Adjustment of the ionisation energy of HfS2 (single layer) by share of S replaced by Se

At which share of S replaced by Se does the ionisation energy of HfS2 (single layer) come to 6.189 eV, to within 0.040 eV? Calculations with PBE in VASP 6.6.1 are used to answer this. Calculations are available only at the following settings: 0, 16.7, 83.3 and 100 %.

The initial setting is 100 %, and the corresponding result is 5.567 eV. At the extreme setting used first, the value was too low. This leaves only the settings on one side to be tried. The run at 83.3 % gives 5.666 eV.

The last step moved the value in the right direction but not far enough, so the next run is made further on, at 0 %. It gives 6.398 eV. From the last two runs, a linear estimate puts the target at about 24 %. Of the settings available, 16.7 % lies closest, and there the result is 6.216 eV. With this result inside the tolerance, the search is complete after four runs.

The table that follows gathers all of the runs described above, in their original order.

<table>
<tr><th>share replaced (%)</th><th>ionisation energy (eV)</th></tr>
<tr><td>100</td><td>5.567</td></tr>
<tr><td>83.3</td><td>5.666</td></tr>
<tr><td>0</td><td>6.398</td></tr>
<tr><td>16.7</td><td>6.216</td></tr>
</table>